Single layers that contain sulfur: looking for a given electron affinity

We are looking for a crystal among 12 single layers that contain sulfur whose electron affinity is 3.67 eV, give or take 0.08 eV. Each candidate is calculated separately with PBE in VASP.

The table below lists the band gap of each candidate, taken from earlier calculations.

```
candidate,band gap (eV)
MgAu2SiS4,1.970
VS2,0.000
Ga7InSe5S3,1.764
BiPS3,0.654
V3ReS8,0.208
Ti2PtSe3S3,0.145
MnPtSe2S2,0.426
Sb4SeS5,0.632
ZrHf2SeS5,1.000
P2SeS2,2.227
Zr2Hf2Te3Se3S2,0.184
Bi3Sb3Se5S4,0.629
```

We can use a trend from earlier results here. For single layers that contain sulfur, those with a larger band gap mostly have a smaller electron affinity.

First we calculate Zr2Hf2Te3Se3S2 and get 4.95 eV.

The value is above the target, so we go to a larger band gap. Ga7InSe5S3, with 1.764 eV, gives 4.16 eV.

To bring the result down, we choose P2SeS2, whose band gap of 2.227 eV is larger. Its result is 3.66 eV.

With this result, the crystal we were after has been found.